**Setting the biaxial strain in the (001) plane to hit a target mean nearest-neighbour distance for Hf2Ni3Si4 (Cmce)**

I looked for the biaxial strain in the (001) plane at which Hf2Ni3Si4 (Cmce) has a mean nearest-neighbour distance of 2.4144 Å, within 0.0008 Å. The runs used r2SCAN in VASP 6.6.1. The calculations can only be done at 0, +1, +2 and +3 %, so those are the values to pick from.

First I tried +3 %. The result was 2.4172 Å. The value is too high. From physics, stretching a crystal usually moves its atoms apart. So the next run uses +1 %. The result is 2.4081 Å.

A straight line through the last two runs reaches the target at about +2.4 %. The nearest available setting is +2 %. It gave 2.4147 Å. This lies within the tolerance of the target. The search took three runs.